**A crystal with the chosen maximum atomic spin moment among crystals of space group P-3m1 that contain tellurium**

This entry searches 12 crystals of space group P-3m1 that contain tellurium for one with a maximum atomic spin moment of 3.83 μB, allowing 0.05 μB. I calculate candidates in turn with PBE, using VASP 6.6.1.

The following table shows the mean nearest-neighbour distance of the candidates, as obtained in earlier calculations.

```
candidate  mean nearest-neighbour distance (Å)
MnCdTe2                                   2.96
MnCrTe2                                   2.83
Cr5Te8                                    2.73
CaMn3Te4                                  2.91
MgMn2Te3                                  2.91
CrGeTe2                                   2.90
MnNiTe2                                   2.72
TiCrTe2                                   2.81
Nd2TeS2                                   2.90
Mn2ZnTe3                                  2.88
MnCuTe2                                   2.81
Fe5CoTe6                                  2.60
```

For crystals of space group P-3m1 that contain tellurium, earlier results suggest that a larger mean nearest-neighbour distance mostly goes with a larger maximum atomic spin moment, and the choice of candidates follows this. I start with TiCrTe2, which gives 3.50 μB. Below target. The next choice is MnCrTe2, with a larger mean nearest-neighbour distance of 2.83 Å, giving 3.82 μB. With this, the crystal that meets the target of 3.83 μB is found, and the search ends.